# Finding the biaxial strain in the (11-20) plane that gives Nb4AlC3 (P6_3/mmc) the wanted volume per atom

Goal: find the biaxial strain in the (11-20) plane at which Nb4AlC3 (P6_3/mmc) has a volume per atom of 12.70 Å³, give or take 0.02 Å³. Method: PET-OMAD-S in UPET. Calculations were possible at -2.25, -1.5, -0.75 and 0 %, and at no other settings.

First run at 0 %: 12.74 Å³. Stretching a crystal usually gives it more volume. Given that the value is too high, -1.5 % is the sensible next setting, and it gives 12.50 Å³. The results at -1.5 % and 0 % bracket the target. The run at -0.75 %, which lies between them, gives 12.62 Å³. No setting hits the target. -0.75 % and 0 % are neighbours and their results bracket 12.70 Å³, yet both fall outside the tolerance. Best of the two is 0 % at 12.74 Å³. Interpolating linearly, the target would be reached near -0.25 %.